Among 14 crystals that contain lutetium, one is sought whose band gap equals 4.9 eV to within 0.2 eV. Candidates are calculated one by one with PBEsol in the unnamed plane-wave code.

Values of the mean nearest-neighbour distance from earlier calculations are given below for all candidates.

\begin{tabular}{lr}
\hline
candidate & mean nearest-neighbour distance (Å) \\
\hline
KLuTe2 (R-3m) & 3.13 \\
LuScB2O6 (R-3) & 1.54 \\
LuSe (rock salt) & 2.78 \\
LuPd2Sn (Heusler) & 2.87 \\
LuBO3 (R-3c) & 1.55 \\
Lu2ScAlO6 (C2/m) & 1.97 \\
LuS (rock salt) & 2.65 \\
LiLuRhSb (F-43m) & 2.81 \\
LuAlO3 (R-3c) & 1.94 \\
Lu4Se3S (Pm-3m) & 2.75 \\
Lu2CuO4 (I4/mmm) & 2.06 \\
LuWO4 (Cmmm) & 1.99 \\
LuPO4 (I4\_1/amd) & 1.67 \\
LuIn3C3 (P6\_3/mmc) & 2.29 \\
\hline
\end{tabular}

Previous results for crystals that contain lutetium relate the two properties. Those with a larger mean nearest-neighbour distance mostly have a smaller band gap, and this directs the choice.

1. The first candidate is Lu2ScAlO6. Its band gap comes out as 3.8 eV.
2. A value below the target calls for a smaller mean nearest-neighbour distance. The choice is LuBO3, whose mean nearest-neighbour distance is 1.55 Å, and its result is 5.0 eV.

The target was 4.9 eV. This crystal meets it within the tolerance, so the search stops here.